The question is which of 11 crystals of three elements reaches a minimum direct gap of 2.33 eV, within 0.08 eV. Candidates are calculated one after another using PBE+D4 in CP2K. Before these runs, all structures were relaxed using PBEsol. The table gives the mean atomic mass of each candidate, known in advance.

| candidate | structure | mean atomic mass (u) |
|---|---|---|
| KIO3 | R3m | 43 |
| RbLiSe2 | P6_3/mmc | 63 |
| BaCa2S3 | P-3m1 | 52 |
| GaIn5P6 | P3m1 | 69 |
| AlIn5N6 | Cm | 57 |
| GaBP2 | P3m1 | 36 |
| Zn2SiO4 | Pbam | 32 |
| CdHg2Te3 | C2 | 149 |
| CsGaSe3 | P2_1/c | 88 |
| CsRbH2 | R-3m | 55 |
| KAlF4 | Cmmm | 24 |

Guide for the choice: in earlier results for crystals of three elements, mean atomic mass and minimum direct gap mostly move in opposite directions, a higher mean atomic mass with a smaller minimum direct gap.

1. Starting with CsGaSe3: 1.74 eV.
2. That is below the target, so the next candidate should have a lower mean atomic mass: GaIn5P6, whose mean atomic mass is 69 u. It gives 0.51 eV.
3. Contrary to the rule of thumb, GaIn5P6 moved away from the target, so the mean atomic mass is not all that matters. The search continues. Since the value is too low, Zn2SiO4 is tried next for its lower mean atomic mass of 32 u. It gives 2.38 eV.

This is the crystal sought, and the search ends.